Tuning the volume per atom of SnO2 (rutile) by biaxial strain in the (001) plane

At which biaxial strain in the (001) plane does the volume per atom of SnO2 (rutile) reach 12.384 Å³, within 0.010 Å³? This was determined by MACE-MPA-0 calculations in MACE. Calculations are available only at -1.5, -1, -0.5 and 0 %.

The first run, at -0.5 %, gives 12.455 Å³. The result up to this point is too high. Given that stretching a crystal usually gives it more volume, the setting -1.5 % is taken next, and it gives 12.302 Å³.

From a linear estimate based on the last two runs, about -0.96 % is expected to give the target. The calculation is therefore run at -1 % and returns 12.378 Å³. The result is within the tolerance, so no further runs are needed. The search required three runs in total.